The goal is a band gap of 0.677 eV, within 0.080 eV. The candidates are 10 crystals of space group P-4m2. We compute them one by one using HSE06 in VASP. The atoms were not relaxed in these runs. That step had been done before, with PBE. Each candidate comes with a known mean atomic mass. The table shows these values.

<table>
<tr><th>candidate</th><th>mean atomic mass (u)</th></tr>
<tr><td>In2SbAs</td><td>107</td></tr>
<tr><td>CdZnS2</td><td>60</td></tr>
<tr><td>Hf3TiS8</td><td>70</td></tr>
<tr><td>MgHgS2</td><td>72</td></tr>
<tr><td>B4Sb3As</td><td>60</td></tr>
<tr><td>In4SbAsP2</td><td>90</td></tr>
<tr><td>GeSiC2</td><td>31</td></tr>
<tr><td>CdHgS2</td><td>94</td></tr>
<tr><td>ZnCdO2</td><td>52</td></tr>
<tr><td>ZnBeS2</td><td>35</td></tr>
</table>

Here is a rule of thumb for crystals of space group P-4m2. When the mean atomic mass is higher, the band gap is mostly smaller. Earlier results support this, and we use it to choose.

The search begins with CdZnS2. Its band gap is 2.467 eV. The value is above the target. Next comes a crystal with a higher mean atomic mass: CdHgS2, at 94 u. Its result is 1.161 eV. A linear estimate from the last two points says the mean atomic mass should be about 107 u. The closest remaining candidate is In2SbAs, with 107 u. Its result is 0.000 eV. Start with the rule that guided the search. Combined with our results, it says the mean atomic mass should lie between 94 u and 107 u. Then compare that with the candidates still untried. There is no overlap. The nearest we came was 1.161 eV, for CdHgS2. So we stop here without finding the crystal we wanted.